# Finding the biaxial strain in the (001) plane that gives BeS2 (Cccm) a target minimum direct gap

Using PBE+D3 in GPAW 26.7.0, we seek the biaxial strain in the (001) plane for which the minimum direct gap of BeS2 (Cccm) comes to 0.992 eV, allowing a tolerance of 0.005 eV. Before these calculations, the structures had been relaxed with PBEsol. Runs were possible at 0, +1.5, +3 and +4.5 % and at no other settings, which limits the question to these points.

The search opens with a run at 0 %, which gives 1.100 eV. With the first run at a limit of the range and its value too high, the search could move in one direction only. It turned next to +3 %, and the result was 1.014 eV. The previous step moved toward the target without reaching it, so we continue to +4.5 %, which yields 0.995 eV. This lies within the tolerance, so the search ends here.